Target: mean nearest-neighbour distance of ZrTi3O8 (Cmmm) equal to 1.927 Å, within 0.002 Å. The biaxial strain in the (010) plane needed is found from rigid-ion Morse calculations in LAMMPS. Calculations can be carried out at -2.4, -1.6, -0.8 and 0 % and at no other settings.

Starting at 0 %, a value of 1.968 Å is found. The value so far is too high. Since stretching a crystal usually moves its atoms apart, the next setting was taken on the side this indicates: −0.8 %, which gave 1.955 Å.

The last two runs, joined by a straight line, put the target near −2.52 %. At −2.4 %, the nearest available setting, 1.928 Å is obtained. This meets the target of 1.927 Å within the tolerance. No further runs were made.